How we set the mean nearest-neighbour distance of Cd3Br4Cl2 (P-1) by changing the biaxial strain in the (100) plane

We used VASP with rev-vdW-DF2 to work out which biaxial strain in the (100) plane gave Cd3Br4Cl2 (P-1) a mean nearest-neighbour distance of 2.6991 Å, allowing 0.0010 Å either way. Only the settings -3.6, -2.4, -1.2 and 0 % are admissible for the calculations.

We opened with a run at 0 %. It returned 2.7239 Å. Since stretching a crystal usually moves its atoms apart, and our value was too high, we went to -2.4 % next. It came out at 2.7071 Å.

Going by a straight line through the two latest results, the target sat at roughly -3.5 %. The closest setting on offer was -3.6 %, which came out at 2.6996 Å. So we had hit the target within the tolerance and stopped.